The search looks for the pressure that brings the transverse speed of sound of LiF (rock salt) to 5.3 km/s within 0.1 km/s, using PBEsol calculations in VASP. Only the settings 0, 5, 10, 15 and 20 GPa are available for runs.

The first run, at 0 GPa, gives 4.5 km/s.

The first run used an end of the available range and gave a value below the target. Only settings on one side remain, so 5 GPa is run next. It gives 4.8 km/s.

Drawing a straight line through the last two runs puts the target at about 13.3 GPa. The run at 15 GPa, nearest to it, gives 5.1 km/s.

A straight line through the last two runs reaches the target at about 21.7 GPa. The nearest available setting, 20 GPa, gives 5.3 km/s.

The tolerance is met, which completes the search after four runs.